The isotropic strain at which Mg2Ge (antifluorite) attains a chosen volume per atom

For Mg2Ge (antifluorite), we searched for the isotropic strain that brings the volume per atom to 23.13 Å³, allowing a deviation of 0.10 Å³, using PBE as implemented in the unnamed code. Runs are available at -3, -2.5, -2, -1.5, -1, 0, +0.5, +1, +1.5, +2.5 and +3 % and at no other settings.

Our first calculation was done at 0 %. It yields 22.06 Å³. The value so far is too low. Since a stretched lattice has more volume per atom, the next run moved to +2.5 %, which gave 23.76 Å³. Following a straight line through the two most recent runs, we expect the target around +1.57 %. At +1.5 %, the nearest available setting, we obtain 23.07 Å³. That result lies within the tolerance, and no further runs were needed. The search took three runs in total.

For reference, every run discussed so far is collected below in the order it was made.

| strain (%) | volume per atom (Å³) |
|---|---|
| 0 | 22.06 |
| 2.5 | 23.76 |
| 1.5 | 23.07 |